For LiGaTe2 (R3m), the share of Li replaced by Hg is varied until the lattice parameter a comes within 0.0040 Å of 4.4411 Å, with each setting calculated in the unnamed code at the PBE level. Runs are possible at the following settings only: 0, 7.69, 14.29 and 25 %.

The first run is made at 0 % and gives 4.4106 Å.

The first run was made at the extreme setting of the range, and the value obtained there was too low. Only settings on one side remain, so 7.69 % is run next. It gives 4.4318 Å.

The last step went in the right direction but not far enough, so the next run is made further on, at 25 %. It gives 4.5037 Å.

Between 7.69 % and 25 %, where the target is known to lie, a run at 14.29 % is made and gives 4.4539 Å.

No setting meets the tolerance. The target of 4.4411 Å lies between the results for the neighbouring settings 7.69 % and 14.29 %, but neither result is close enough. The closest is 7.69 %, with 4.4318 Å. A straight line between the two results reaches the target at about 10.5 %.

The table below lists each run described above, in the order of execution.

| share replaced (%) | a (Å) |
|---|---|
| 0 | 4.4106 |
| 7.69 | 4.4318 |
| 25 | 4.5037 |
| 14.29 | 4.4539 |